Among 12 crystals of space group P2_1/c, one with a band gap of 2.20 eV, within 0.10 eV, is sought. Candidates are calculated one at a time with optB88-vdW in CP2K. The candidates, with their known mean atomic mass:

| candidate | mean atomic mass (u) |
|---|---|
| TaAsO | 90.6 |
| KAuCl4 | 63.0 |
| HfO2 | 70.2 |
| LiH2NO3 | 10.1 |
| OsSbS | 114.7 |
| RbAuCl4 | 70.7 |
| PdSe2 | 88.1 |
| PdIrGe2 | 111.0 |
| AsCl5 | 42.0 |
| LiScI2N2 | 55.6 |
| TiO2 | 26.6 |
| PtI2 | 149.6 |

In earlier results for crystals of space group P2_1/c, the band gap is mostly smaller where the mean atomic mass is higher. Candidates are chosen accordingly.

The search starts with PdSe2, whose band gap comes out as 0.00 eV. To bring the value up, TiO2 with a lower mean atomic mass (26.6 u) is calculated next: 2.22 eV. This crystal meets the target 2.20 eV within the tolerance and ends the search after two runs.